Target: a volume per atom of 17.9 Å³ (within 0.1 Å³) for W2SeS3 (Pmm2). The strain along [001] under uniaxial stress is varied and each setting is calculated with PBE+D3(BJ) in the unnamed plane-wave code. The entries for this crystal cover -1, 0, +1 and +2 % and no other settings.

A first calculation at 0 % yields 18.1 Å³.

So far the value is too high. It is known that stretching a crystal usually gives it more volume. Accordingly -1 % is tried next and yields 17.9 Å³. This value is close enough to 17.9 Å³, so no further runs are needed. Total: two runs.